The task was to find, among 13 crystals of space group Pn-3m, one whose formation energy was -1.50 eV/atom within 0.07 eV/atom. Candidates were calculated one at a time with r2SCAN in VASP. The mean nearest-neighbour distance of each candidate was known from earlier calculations:

```
candidate	mean nearest-neighbour distance (Å)
Na3LiO2	2.307
Co2SiGe3	2.392
Hg3As2	2.811
AlGa3Au2	2.620
Y2O3	2.303
Hg3P2	2.730
Zn3Bi2	2.808
Hg3Sb2	2.957
Ni2SiGe3	2.428
Zn3As2	2.536
Mg3As2	2.666
K3LiO2	2.655
Ni2Si3Ge	2.367
```

For crystals of space group Pn-3m, a larger mean nearest-neighbour distance had mostly come with a higher formation energy in earlier results, so the search followed that trend.

For the first candidate, Hg3P2, the formation energy came out as 0.49 eV/atom.

Too high: the next choice was Na3LiO2, whose mean nearest-neighbour distance was smaller at 2.307 Å. The result was -1.47 eV/atom.

This was the crystal the search had been looking for, found after two runs.